Which biaxial strain in the (0001) plane gives MoS2 (P6_3/mmc) an in-plane stress of 6.04 GPa, within 0.60 GPa? Runs with LDA in CP2K are used to find it. Runs are available only at -2, -1, +1 and +2 %.

The first setting is +1 %. It gives 3.00 GPa. So far the result is too low. Because more stretching needs more tensile stress, the search moved to +2 %. That run gave 5.79 GPa. The search finished after two runs. The last result is within the tolerance.